## Finding the biaxial strain in the (001) plane that gives LaYC2I2 (Cm) the wanted volume per atom

The goal is a volume per atom of 25.82 Å³ for LaYC2I2 (Cm), within 0.06 Å³. We vary the biaxial strain in the (001) plane and calculate each setting with vdW-DF-cx in SIESTA. We can run the calculations only at 0, +1.2, +2.4 and +3.6 %.

At +1.2 %, the first calculation yields 26.19 Å³. With the value too high, we turn to 0 %, because stretching a crystal usually gives it more volume. This run gives 25.79 Å³.

This meets the target of 25.82 Å³ within the tolerance, which ends the search after two runs. An interpolation between the runs gives about +0.09 % for exactly 25.82 Å³.